Which pressure brings the minimum direct gap of C4S3Cl4 (P-1) to 2.15 eV, within 0.01 eV, was established by successive EV93 calculations with VASP. All calculations start from geometries that had been relaxed with HSE06+D3. Only the settings 0, 1, 2 and 3 GPa can be examined, as the runs are restricted to these values.

The first calculation, at 0 GPa, gives 2.23 eV. With the first run placed at one end of the range of settings and its result too high, the remaining candidates all lay on one side, and the following run, at 1 GPa, gave 2.15 eV. This is close enough to the target of 2.15 eV, and the search ended after two runs.